Which of 12 crystals of space group R3 has a band gap of 2.5 eV, within 0.1 eV? Calculations with RPBE in SIESTA answer this, one candidate at a time. The geometries on which these values rest were obtained earlier by relaxation with PBEsol. For guidance we have the mean atomic mass of each candidate, which is known in advance and given in the following table.

\begin{tabular}{lr}
\hline
candidate & mean atomic mass (u) \\
\hline
Sc2Al3In3O12 & 35 \\
MgZn3Si2Sn2O12 & 35 \\
HfTiCd2O6 & 55 \\
ScGaIn2O6 & 44 \\
Li2TaSbO6 & 41 \\
In3BiO6 & 65 \\
ScFeBi2O6 & 61 \\
NaLiTaNbO6 & 40 \\
AlGa4InP6 & 51 \\
AlGaIn2O6 & 42 \\
MgCdGeSnO6 & 42 \\
Mg3ZnSi2Sn2O12 & 31 \\
\hline
\end{tabular}

Earlier results for crystals of space group R3 show that those with a higher mean atomic mass mostly have a smaller band gap. This guides the choice among the candidates. A first calculation, for ScFeBi2O6, gives 1.1 eV. Since the result falls short of the target, we turn to a lower mean atomic mass and take Li2TaSbO6, with 41 u, which gives 3.1 eV. On a linear estimate from the last two results, the target corresponds to a mean atomic mass of roughly 47 u. The closest remaining candidate is ScGaIn2O6, at 44 u, which yields 2.5 eV. This meets the target 2.5 eV within the tolerance, and the search among the crystals concludes after three runs.